## Matching a desired substitution energy across gallium-doped crystals that contain oxygen

To find which of 14 gallium-doped crystals that contain oxygen reaches a substitution energy of 5.32 eV within 0.20 eV, the candidates are calculated one after another with SevenNet at the SevenNet-l3i5 level. For each of the candidates, the change in volume per atom has already been calculated in earlier work, and these values are collected in the table below.

\begin{tabular}{lrrr}
\hline
candidate & crystal structure & defect & change in volume (\%) \\
\hline
Sr2TiSnO6 & I4/m & Ga-doped, cell of 40 atoms & -1.2 \\
TiSiO4 & C2 & Ga-doped, cell of 36 atoms & 1.7 \\
SiGeSn2O8 & Cmmm & Ga-doped, cell of 48 atoms & 0.1 \\
ZrHfSi2O8 & I-4m2 & Ga-doped, cell of 36 atoms & 2.1 \\
CdSnO3 & Pnma & Ga-doped, cell of 40 atoms & -0.8 \\
SiGe3O8 & R-3 & Ga-doped, cell of 24 atoms & 1.9 \\
Mg2GeSnO6 & R3 & Ga-doped, cell of 40 atoms & 0.8 \\
HfGeO4 & I4\_1/a & Ga-doped, cell of 24 atoms & 1.0 \\
Mg3ZnO4 & C2/m & Ga-doped, cell of 32 atoms & 1.5 \\
Mg4ZnO5 & R-3m & Ga-doped, cell of 40 atoms & 1.1 \\
TiO2 & Fd-3m & Ga-doped, cell of 24 atoms & -0.4 \\
Mg3Zn5O8 & P3m1 & Ga-doped, cell of 48 atoms & 0.1 \\
Si2N2O & Cmc2\_1 & Ga-doped, cell of 30 atoms & 2.4 \\
Si3GeO8 & C2 & Ga-doped, cell of 24 atoms & 5.4 \\
\hline
\end{tabular}

Among gallium-doped crystals that contain oxygen, earlier results indicate that a larger change in volume per atom mostly goes together with a higher substitution energy, which served as a guide in selecting the next candidate.

Calculated first, Ga-doped Sr2TiSnO6 has a substitution energy of 0.68 eV.

As the result falls short of the target, the search turns to a crystal with a larger change in volume per atom, namely Ga-doped ZrHfSi2O8 (2.1 %), and obtains 5.52 eV.

This value matches the target of 5.32 eV within the tolerance, so this crystal is the one sought.